At which pressure does the refractive index at 589 nm of Rb2KNb3O9 (P3m1) reach 2.140, within 0.005? Calculations with HSE06 in VASP answer this. The choice is limited to 0, 3, 6 and 12 GPa, since runs are possible only there.

A first run at 0 GPa yields 2.108. Too low at the end of the range: the first run leaves only one side to search. Running 3 GPa next gives 2.138. This meets the target of 2.140 within the tolerance after two runs.